Searching among films with (11-20) faces for a given electron affinity

Among 9 films with (11-20) faces, we look for one whose electron affinity is 2.097 eV, to within 0.100 eV. Each candidate is calculated in turn with PBEsol, using Quantum ESPRESSO. For each candidate, the band gap is already known from previous calculations, and the table below gathers them.

```
candidate          crystal structure                    film  band gap (eV)
InAuTe2(11-20)                   R3m                   6.8 Å           0.23
CaLiAlF6(11-20)                 P312                   5.0 Å           6.26
Na2TaNbO6(11-20)                 R-3                   8.2 Å           2.55
Li2In2SeS3(11-20)                  –  8 Å, Se at the surface           2.29
Si(11-20)                   P6_3/mmc        15.3 Å, H-capped           0.79
ScAlMgO4(11-20)                  R3m                   4.9 Å           3.40
Al2AsP(11-20)                    R3m                   3.9 Å           2.02
Mg3ZnS4(11-20)                  R-3m                   5.5 Å           0.37
CdGeN2(11-20)                   P3m1                   6.6 Å           0.23
```

Within films with (11-20) faces, earlier results show a larger band gap mostly paired with a smaller electron affinity, and this is what guides the choice here.

We begin with CdGeN2(11-20) and obtain 4.990 eV.

To bring the value down, we move to a larger band gap and take CaLiAlF6(11-20), at 6.26 eV. The calculation gives 2.107 eV.

This crystal is therefore the one we were looking for.